Search for the biaxial strain in the (0001) plane that brings the density of InAgBr2 (P-3m1) to 5.079 g/cm³, within 0.010 g/cm³. The values are calculated with PBE in GPAW. The set of possible settings is fixed. It consists of 0, +1.5, +3 and +4.5 %.

At +3 %, the first run gives 5.104 g/cm³.

Because stretching a crystal usually lowers its density and the current value is too high, the next setting to try is +4.5 %. This yields 5.045 g/cm³.

No setting meets the tolerance. +3 % and +4.5 % are neighbouring settings. The target 5.079 g/cm³ lies between their results, but neither result is close enough. The closer one is +3 %, with 5.104 g/cm³. A straight line between the two results reaches the target at about +3.6 %.